We want the volume per atom of MgAlAu2 (P6_3/mmc) to come to 19.15 Å³, give or take 0.01 Å³, by changing the strain along [0001] under uniaxial stress. Each run is a calculation with EAM in LAMMPS. Only the following settings are available for runs: -3, -2, -1 and 0 %.

We begin at 0 % and obtain 19.30 Å³. At this stage the value is too high. Physics helps with the next step: stretching a crystal usually gives it more volume. We therefore choose -1 %, which gives 19.22 Å³. If the value changes linearly, the target lies at about -1.9 %. So we take -2 %, the nearest setting, and find 19.15 Å³. The value falls within the tolerance, so no further runs are needed. In all, the search took three runs.